# Which of the point defects in crystals that contain oxygen has the wanted change in volume per atom

There are 13 point defects in crystals that contain oxygen to choose from. We look for one with a change in volume per atom of -2.080 %, within 0.200 %, calculating one candidate at a time with rVV10 in the unnamed plane-wave code. The following table gives the distance to the site's neighbours of the candidates. The values come from earlier calculations.

```
candidate   crystal structure                                           defect  mean distance to neighbours (Å)
MnFeH4O4                 P2/m                       Al-doped, cell of 40 atoms                           1.9384
LiAlO2               P4_12_12                       Zn-doped, cell of 32 atoms                           2.1375
CoH2O2                   C2/m                       Ag-doped, cell of 30 atoms                           2.4572
WMo3O12                    Pm                                          8.33% N                           1.8454
WMoO6                      Pm                       Ta-doped, cell of 32 atoms                           1.9622
NiO2                CdI2 type                       Pd-doped, cell of 54 atoms                           2.0072
PbO                    P6_3mc                       Sb-doped, cell of 32 atoms                           2.1247
VClO                     Pmmn  25% Se, +1.5% biaxial strain in the (001) plane                           2.3634
CuSn3O4                  P4mm                       In-doped, cell of 32 atoms                           2.2721
MoO3                   P2_1/m                       In-doped, cell of 32 atoms                           2.1256
MgZn2Hg3O6               P3m1                       Mn-doped, cell of 36 atoms                           1.9302
ZrHfO4                  P-4m2                                            25% Y                           2.3083
BiSbAs2O8                  Pm                       Si-doped, cell of 36 atoms                           1.6498
```

Earlier work on point defects in crystals that contain oxygen shows a common tendency. Those with the larger distance to the site's neighbours mostly also have the larger change in volume per atom. The next candidate is chosen with this in mind. The first candidate is In-doped CuSn3O4. Its change in volume per atom comes out as 4.321 %. This is too high, so a crystal with a smaller distance to the site's neighbours comes next. It is WMo3O12 with 8.33% N, with a distance to the site's neighbours of 1.8454 Å, and it gives 0.813 %. The value lies above the target. A smaller distance to the site's neighbours is called for, and Si-doped BiSbAs2O8, at 1.6498 Å, gives -1.921 %. The tolerance is satisfied. The search ends with this crystal.